## Finding the pressure that gives SrTiO3 (cubic perovskite) a set lattice parameter a

The lattice parameter a of SrTiO3 (cubic perovskite) depends on the pressure. We look for the setting that gives 3.865 Å, within 0.005 Å. Each run uses rigid-ion Morse in LAMMPS. The runs exist for 0, 4, 8, 12 and 16 GPa, and for no other settings.

We start at 0 GPa. The result is 3.923 Å. Here pressure usually shortens the lattice parameters. Our result is too high, so 4 GPa is the sensible next step. It yields 3.893 Å. The linear estimate from the last two runs is about 7.7 GPa. The nearest setting we can use is 8 GPa. The result is 3.867 Å. This meets the target of 3.865 Å. The search ends.